At which biaxial strain in the (11-20) plane does the band gap of MgCdSeS (P3m1) come to 1.281 eV, within 0.009 eV? Calculations with PBE, run in GPAW, are used to find out. Runs can be carried out at 0, +0.5, +1 and +1.5 %, and nowhere in between.

A first run at +1.5 % yields 1.165 eV. With the first result too low at an end of the range, only one side of the settings was left to try. Setting +1 % came next and yielded 1.215 eV. A straight line through the last two runs reaches the target at about +0.34 %. The nearest available setting is +0.5 %, which gives 1.263 eV. The last step went the right way but not far enough, so the next run is at 0 %. It gives 1.310 eV. The search stops here with no setting inside the tolerance. Between the neighbouring settings 0 % and +0.5 % the result passes 1.281 eV, and a straight line through the two results reaches it at roughly +0.31 %. The closest actual result is that of +0.5 %, 1.263 eV.